## Which crystal to pick among crystals of space group P2_1/c that contain oxygen for a target longitudinal speed of sound

Among 10 crystals of space group P2_1/c that contain oxygen, the task is to find one with a longitudinal speed of sound of 7.583 km/s, within 0.080 km/s. Candidates were run with rigid-ion Morse in LAMMPS, one by one. Below, each candidate is listed with its mean nearest-neighbour distance as found in earlier calculations.

| candidate | mean nearest-neighbour distance (Å) |
|---|---|
| GeSnO4 | 1.9097 |
| Ca2GeO4 | 1.8832 |
| ZrO2 | 2.1099 |
| MgSc2GeO6 | 1.9337 |
| ZrGeO4 | 1.9115 |
| Ca2SiO4 | 1.8060 |
| BaZrAl2O6 | 1.8392 |
| ZrSnO4 | 2.0744 |
| Zn2SiSnO6 | 1.8894 |
| Sc2ZnSiO6 | 1.8915 |

Within crystals of space group P2_1/c that contain oxygen, the mean nearest-neighbour distance and the longitudinal speed of sound have mostly risen together in earlier results: a larger mean nearest-neighbour distance, a higher longitudinal speed of sound. That helps decide where to look.

First in line is ZrGeO4. Its longitudinal speed of sound is 8.781 km/s. The result lies above the target. We therefore moved to a smaller mean nearest-neighbour distance and tried Ca2SiO4 (1.8060 Å), which gives 6.195 km/s. A linear estimate from the last two results points to a mean nearest-neighbour distance near 1.8626 Å. The closest remaining candidate is Ca2GeO4, at 1.8832 Å, which yields 5.592 km/s. With Ca2GeO4 the value went the wrong way, contrary to the rule of thumb. Clearly the mean nearest-neighbour distance does not decide everything, and the search goes on. Since the value is too low, the next candidate should have a larger mean nearest-neighbour distance. That is GeSnO4, at 1.9097 Å, and it yields 7.637 km/s. So this is the crystal we were after, and no further candidates need checking.